**Adjusting pressure to obtain a given minimum direct gap for ZrHfO4 (Pc)**

Aim: the pressure that brings the minimum direct gap of ZrHfO4 (Pc) to 4.36 eV, within 0.03 eV. Method: PBEsol in FLEUR MaX-R8.1. All structures used here had first been relaxed with r2SCAN. My calculations are restricted to the settings 0, 4, 8, 12 and 16 GPa, so I cannot evaluate any value in between.

The first run, at 0 GPa, gives 3.82 eV. Because the starting setting was already at the edge of the range and its result was too low, the search can only move in one direction. I take 8 GPa and obtain 4.15 eV.

The linear estimate from the last two runs is about 13.1 GPa. The closest setting is 12 GPa. It gives 4.31 eV. Moving in the same direction, I run next at 16 GPa and obtain 4.38 eV. The result lies within the tolerance. I end the search after four runs.